Which strain along [001] under uniaxial stress gives Ni3PtSi4 (Pm) a uniaxial stress of 1.8 GPa, allowing 0.4 GPa? The answer comes from calculations with r2SCAN, run in the unnamed plane-wave code. Runs can only be done at -2.4, -1.2, +1.2 and +2.4 %. Nothing in between is available.

Starting at -1.2 %, the calculation returns -2.1 GPa. We know that more stretching needs more tensile stress. With the value so far too low, the next setting to try is +2.4 %. It gives 3.7 GPa. A straight line through the two latest runs crosses the target at about +1.2 %. The run at +1.2 %, nearest to this, gives 2.0 GPa. That is close enough to the target of 1.8 GPa, so the search stops here after three runs.

All runs from this section appear below in the order of calculation.

| strain (%) | uniaxial stress (GPa) |
|---|---|
| -1.2 | -2.1 |
| 2.4 | 3.7 |
| 1.2 | 2.0 |